## Finding the share of Te replaced by Se that gives ZnBe2CdTe4 (Cm) its wanted mean nearest-neighbour distance

For ZnBe2CdTe4 (Cm), we search for the share of Te replaced by Se that brings the mean nearest-neighbour distance to 2.4114 Å, within 0.0100 Å. Each run uses PBEsol in the unnamed code. The available runs use 0, 25, 50, 75 and 100 %, and nothing lies in between.

The search begins at 0 %, which gives 2.4991 Å. The search starts at the end of the available range, but the value there is too high. As a result, every remaining candidate lies on one side, and 50 % comes next. It yields 2.3691 Å. A linear estimate from the last two runs puts the target near 34 %. We run the nearest available setting, 25 %, and obtain 2.4075 Å. This lies within the tolerance, so the search stops after three runs.